This section looks for the pressure at which the lattice parameter c of HfTe2 (CdI2 type) comes to 6.336 Å (to within 0.010 Å). The calculations use LDA in Quantum ESPRESSO. A run may be requested at 0, 2, 4, 6 and 8 GPa, but not at any other setting.

The search starts at 0 GPa. The result there is 6.478 Å. The value so far is too high. Since pressure usually shortens the lattice parameters, the next setting to try is 2 GPa, which gives 6.362 Å. The last step went the right way but not far enough, so the next run is at 6 GPa, further on. It gives 6.242 Å. The target lies between the results at 2 GPa and at 6 GPa, so the next run is at 4 GPa, between the two. It gives 6.291 Å. The search ends without a setting that fits. Between 2 GPa and 4 GPa, which sit next to each other among the available settings, the results bracket 6.336 Å but both miss the tolerance. The nearer one is 2 GPa, giving 6.362 Å, and a straight-line estimate places the target at about 2.7 GPa.